**Search over strain along [010] under uniaxial stress for a chosen volume per atom of CsCu2Br3 (Cmcm)**

Target: a volume per atom of 27.713 Å³ for CsCu2Br3 (Cmcm), within 0.010 Å³. Setting varied: strain along [010] under uniaxial stress. Each run is calculated with PET-OMAD-S in UPET. Calculations can be performed at -1, -0.5, 0, +0.5 and +1 % only.

The initial run is made at 0 % and gives 27.862 Å³.

The result is too high, and because stretching a crystal usually gives it more volume, the search moves to -0.5 %. This run gives 27.787 Å³.

From the last two runs, a linear estimate places the target at about -0.99 %. At -1 %, the nearest setting available, the result is 27.714 Å³.

This value is close enough to the target, and the search stops here.